Candidates from 8 crystals of space group P-4m2 are calculated one by one with GLLB-SC in GPAW 26.7.0 until one has a minimum direct gap of 1.17 eV within 0.20 eV. Prior to these calculations, the structures were relaxed with PBEsol.

Each candidate's mean atomic mass, already known, is listed in the table.

```
candidate   mean atomic mass (u)
ScAlN2                        25
CdHgS2                        94
ZrHfN2F2                      56
ZnCd2HgTe4                   125
HfSnO4                        60
GaBP2                         36
ZnCd2HgS4                     77
ZnCd2HgSe4                   101
```

Earlier results for crystals of space group P-4m2 show that those with a higher mean atomic mass mostly have a smaller minimum direct gap, which guides the choice.

First, HfSnO4 is calculated, giving 4.20 eV.

This is too high, so a crystal with a higher mean atomic mass follows: ZnCd2HgSe4 (101 u), which gives 0.87 eV.

The straight line through the last two results reaches the target near a mean atomic mass of 97 u. The nearest candidate left is CdHgS2 (94 u), with 1.11 eV.

It is thus the crystal sought, identified after three runs.